The pressure is sought at which WMoO5 (I4mm) has a lattice parameter c of 8.8029 Å within 0.1000 Å. Each run is a PBE calculation in VASP. Settings other than 0, 5, 10, 15 and 20 GPa are not available.

A first run at 0 GPa yields 9.0874 Å. With the value too high and given that pressure usually shortens the lattice parameters, the next run uses 5 GPa. It gives 8.7936 Å.

The target of 8.8029 Å is met at 5 GPa with 8.7936 Å, after two runs. Exactly 8.8029 Å lies at about 4.84 GPa, by interpolation between runs.